### A screen of crystals of three elements by band gap

Which of 12 crystals of three elements has a band gap of 3.07 eV, within 0.10 eV? The band gap is calculated with HSE03 in VASP, one candidate at a time. The crystal structures were relaxed beforehand with r2SCAN, a different method from the one used for the values here.

Each candidate's mean atomic mass is known from the start and appears in the following table.

| candidate | structure | mean atomic mass (u) |
|---|---|---|
| TaRuBi | half-Heusler | 164 |
| GaInSb2 | P-4m2 | 107 |
| CdHgS2 | P4/mmm | 94 |
| Mg4Cd3O7 | Imm2 | 39 |
| Al7InN8 | P-3m1 | 26 |
| HfTiSe4 | P2_1/m | 90 |
| GaInSe3 | P6_3/mmc | 84 |
| ScH2F | P4/mmm | 16 |
| InBiTe2 | R-3m | 145 |
| Cu4As2Se | P-6m2 | 69 |
| ZrTiO4 | Pmmm | 34 |
| In2SbN | P-4m2 | 91 |

Earlier data on crystals of three elements show a tendency that helps here. Those with a higher mean atomic mass mostly have a smaller band gap, and the next candidate is chosen accordingly.

We begin with HfTiSe4. Its band gap comes out as 0.94 eV.

The value is too low. A lower mean atomic mass should help, so ZrTiO4 (34 u) is next. Its result is 3.11 eV.

This crystal is the one that was looked for, so the search ends here.